Here, PBE+D3(BJ) calculations in VASP locate the biaxial strain in the (001) plane that gives Sb4Se3S3 (P2_1/m) a volume per atom of 25.104 Å³ to within 0.030 Å³. Runs are possible at -1, -0.5, 0, +0.5 and +1 % only.

The first run, at -1 %, gives 24.691 Å³. So far the result is too low, and stretching a crystal usually gives it more volume. The next run therefore uses -0.5 % and yields 24.816 Å³. By a linear estimate from the last two runs, the target lies at about +0.65 %. At the nearest setting, +0.5 %, the result is 25.084 Å³. The value falls within the tolerance of the target, which ends the search.